This study searches for the pressure that brings the density of Mg2PtPb (P6_3/mmc) to 9.10 g/cm³, to within 0.01 g/cm³, using WC calculations in SIESTA 5.4.2. Runs can be performed at 0, 0.5, 1 and 2 GPa, and at no settings in between.

A first calculation at 0 GPa returns 8.99 g/cm³. At this point the result is too low. It is known that pressure raises the density. This points the search toward 0.5 GPa, where the value is 9.05 g/cm³. A straight line through the last two runs reaches the target at about 0.92 GPa. The nearest available setting is 1 GPa, which gives 9.10 g/cm³. The value is close enough to the target, and the search ends after three runs.

All runs are collected in the following table in the order in which they were carried out.

| pressure (GPa) | density (g/cm³) |
|---|---|
| 0 | 8.99 |
| 0.5 | 9.05 |
| 1 | 9.10 |